Among 14 films that contain bismuth, the search is for a crystal with a minimum direct gap of 2.9 eV, within 0.1 eV, and the candidates are taken one by one and calculated with r2SCAN using the unnamed plane-wave code. Previous calculations supply the mean nearest-neighbour distance of all candidates considered here, which are listed in the following table.

```
candidate         crystal structure    film  mean nearest-neighbour distance (Å)
LaBiTeO2(100)                  I4mm   4.0 Å                                2.346
LaNiBi(110)            half-Heusler  11.7 Å                                2.692
SrBi2O6(11-20)                P-31m   5.6 Å                                2.077
K2ZnCdBi2(11-20)              P-6m2   7.2 Å                                2.967
Sr2Ca2BiSbO(100)               I4mm   9.5 Å                                2.728
SrBiIO2(100)                   Cmcm  11.7 Å                                2.449
TlBi(110)               zinc blende   4.8 Å                                2.958
BiVO4(101)                   I4_1/a   4.7 Å                                1.773
SrBiClO2(100)                  Cmcm  11.4 Å                                2.366
BaSrBiCl(110)                P4/mmm  13.2 Å                                3.275
Ga4CdBi4S(010)                  R3m   8.9 Å                                2.625
AlBiO3(11-20)                   R3c   5.4 Å                                1.871
AlInBiAs(11-20)                 R3m  15.6 Å                                2.568
NaBiO3(11-20)                   R-3   8.4 Å                                2.109
```

The choice of candidates is guided by earlier results for films that contain bismuth, in which the minimum direct gap is mostly smaller where the mean nearest-neighbour distance is larger.

The first candidate is SrBi2O6(11-20), and its minimum direct gap is calculated to be 1.4 eV. The result lies below the target, so the next candidate should have a smaller mean nearest-neighbour distance. This is BiVO4(101), whose mean nearest-neighbour distance is 1.773 Å, and it yields 3.5 eV. Drawing a straight line through the two most recent results places the target near a mean nearest-neighbour distance of 1.860 Å, so AlBiO3(11-20), the closest of those left at 1.871 Å, is calculated next and yields 3.0 eV. With this result, the crystal in question is identified as the one that was sought, after three runs in total.